Our question is which of 10 crystals of space group R3 that contain oxygen has a band gap of 2.9 eV, allowing a tolerance of 0.1 eV. We calculate the band gap with PBE in Quantum ESPRESSO 7.5, one candidate after another. Before these calculations, the crystal structures had already been relaxed with a different method, PBEsol. The following table lists the candidates together with their mean atomic mass, which is already known.

| candidate | mean atomic mass (u) |
|---|---|
| Sc4Al3GaO12 | 26.12 |
| Nb3MoO6 | 47.07 |
| Na3LiNb4O12 | 31.98 |
| ScGa2InO6 | 39.52 |
| Y2ScAlO6 | 34.57 |
| In3BiO6 | 64.94 |
| Mg2SiGeO6 | 24.53 |
| SiGeSn2O6 | 43.41 |
| LiTi2BiO6 | 40.76 |
| Ga3InO6 | 42.00 |

We can let earlier results guide the search. Among crystals of space group R3 that contain oxygen, those with a higher mean atomic mass have mostly shown a smaller band gap.

We begin with Y2ScAlO6, whose band gap comes out as 4.8 eV.

To bring the value down toward the target, we pick a crystal with a higher mean atomic mass, namely Nb3MoO6 with 47.07 u. It yields 0.0 eV.

A linear estimate from the last two results gives a mean atomic mass of about 39.52 u. The closest remaining candidate is ScGa2InO6, at 39.52 u. The result is 2.9 eV.

ScGa2InO6 meets the target with 2.9 eV, so the search ends after three runs.